Here the search runs over 17 crystals that contain copper: the aim is a Fermi velocity of 9.78 ×10⁵ m/s, within 0.30 ×10⁵ m/s, and each candidate is calculated on its own with PBEsol in VASP 6.6.1.

Here are the candidates alongside their mean nearest-neighbour distance, as found in earlier calculations.

\begin{tabular}{lrr}
\hline
candidate & structure & mean nearest-neighbour distance (Å) \\
\hline
CuAgIrRu & P3m1 & 2.629 \\
Cu2Rh & Immm & 2.571 \\
InNiCuAg & Pmmm & 2.663 \\
Al2CoCu & P2/m & 2.512 \\
CuAgPdSn & Pmmm & 2.759 \\
CuRu3 & Cu3Au type & 2.641 \\
TiCuIrW & P4mm & 2.581 \\
TiCuMo & half-Heusler & 2.561 \\
TaAlCoCu & P4mm & 2.505 \\
Ni2CuSn & Heusler & 2.554 \\
Cu3Pt & P-6m2 & 2.539 \\
AlCoCuRh & F-43m & 2.503 \\
Ti2CoCu & Pm & 2.526 \\
CoNi2Cu & P3m1 & 2.437 \\
CoCu3 & P4/mmm & 2.452 \\
CuTe & rock salt & 2.697 \\
MnCuTeSe & R3m & 2.617 \\
\hline
\end{tabular}

The choice is guided by what earlier results show for crystals that contain copper: those with a larger mean nearest-neighbour distance mostly also have a higher Fermi velocity.

Beginning with CoNi2Cu, we obtain a Fermi velocity of 2.58 ×10⁵ m/s. Too low, so we turn to a larger mean nearest-neighbour distance, choosing CuTe (2.697 Å), which gives 9.62 ×10⁵ m/s. That settles it: this is the crystal that meets the target of 9.78 ×10⁵ m/s.